# Picking a crystal from crystals of space group Pm by its shear modulus

I looked for a crystal among 10 crystals of space group Pm with a shear modulus of 21.4 GPa, give or take 2.0 GPa. Each candidate was calculated in turn with MACE-MPA-0 in MACE 0.3.16. Earlier calculations already give the volume per atom for all candidates. Here they are:

```
candidate     volume per atom (Å³)
Si5GeSn2                      24.1
Pd3PtSi4                      14.8
Mn2ZnCdTe4                    33.1
Co2PdIrSi4                    13.2
SiGeSn2                       28.2
VCo3Ni2SiGe2                  11.9
Zr4PtSi3                      18.3
Re3MoSb2S4                    18.8
Co2NiPdGe4                    14.1
Co2NiIrGe4                    14.1
```

Among crystals of space group Pm, a larger volume per atom has mostly gone with a lower shear modulus in earlier results, so I let that guide which candidate to try. The search starts at Si5GeSn2, whose shear modulus is 31.2 GPa. Above the target, so I went to a larger volume per atom. SiGeSn2 (28.2 Å³) gives 20.0 GPa. That matches the target of 21.4 GPa within the tolerance, so this crystal is the one, found after two runs.